## The minimum direct gap of RbHO (P2_1/m) as a function of biaxial strain in the (010) plane

Using G0W0@PBE in VASP 6.6.1, we search for the biaxial strain in the (010) plane that gives RbHO (P2_1/m) a minimum direct gap of 5.79 eV, within a tolerance of 0.01 eV. The geometries come from an earlier relaxation with PBEsol. Keep in mind that the runs are limited to -0.75, 0, +0.75 and +1.5 %.

At 0 %, the first result is 5.88 eV. Too high so far. A second run at -0.75 %, to learn the direction, gives 5.92 eV. A linear estimate from the last two points puts the target near +1.69 %, so we run at +1.5 %, the closest setting, and get 5.79 eV. This lands close enough to 5.79 eV, and we stop.